The target is a band gap of 2.258 eV, within 0.070 eV, among 9 crystals of space group Imm2. Each candidate's band gap is calculated in turn with LDA in Quantum ESPRESSO. Structure relaxation was done earlier, with r2SCAN. Below is the mean atomic mass of each candidate, which is already known.

```
candidate,mean atomic mass (u)
CsRbPdIBr5,94.58
Zn5SeS4,53.41
Hg5SeS4,121.02
AlIn2As2N,70.08
Cd5SeS4,76.93
Zn2BeSe2S,54.96
VWN2,65.70
Al2GaAsP2,43.43
NaNO2,17.25
```

In earlier results for crystals of space group Imm2, the band gap was mostly smaller where the mean atomic mass was higher. I took this as the guide for the search.

The search begins with CsRbPdIBr5, whose band gap is 0.210 eV. That is too low, so the next candidate has a lower mean atomic mass: NaNO2, at 17.25 u. It gives 2.288 eV. So this crystal is the one that was wanted, and no further candidates need to be checked.